Search among 13 crystals of two elements for one with a volume per atom of 16.0 Å³, with a tolerance of 0.9 Å³. The volume per atom of each candidate is calculated in turn, with PBE+D3(BJ) in VASP 6.6.1. For guidance, the table gives the known mean atomic mass of every candidate.

```
candidate    structure  mean atomic mass (u)
LaS          rock salt                    85
SO                 R3m                    24
CdS        zinc blende                    72
SnSe2             Amm2                    92
H5C3               P-1                     5
NiSb         NiAs type                    90
RbSi2           I4/mmm                    47
Al32Si              Pm                    27
InSb3            Fm-3m                   120
CdI2             P-3m1                   122
InTe         rock salt                   121
SnSe2        CdI2 type                    92
PtSe2             R-3m                   118
```

Guiding the choice: in earlier results for crystals of two elements, those with a higher mean atomic mass mostly had a larger volume per atom.

A first calculation on SnSe2 (CdI2 type) returns 25.6 Å³. The result lies above the target, so the search moves to a lower mean atomic mass. RbSi2, at 47 u, gives 36.3 Å³. This goes the wrong way, with RbSi2 further from the target than the previous candidate. More than mean atomic mass matters here, and the search carries on. With the value too high, H5C3 comes next for its lower mean atomic mass of 5 u, and it gives 7.9 Å³. The linear estimate from the last two results is a mean atomic mass of about 17 u. Of the crystals left, SO, at 24 u, is nearest, and it gives 14.1 Å³. The two most recent results, joined by a straight line, point to a mean atomic mass of roughly 30 u. Al32Si, with 27 u, is the nearest remaining candidate, and its calculation gave 16.1 Å³. Close enough to 16.0 Å³. This crystal is the one, found after five runs.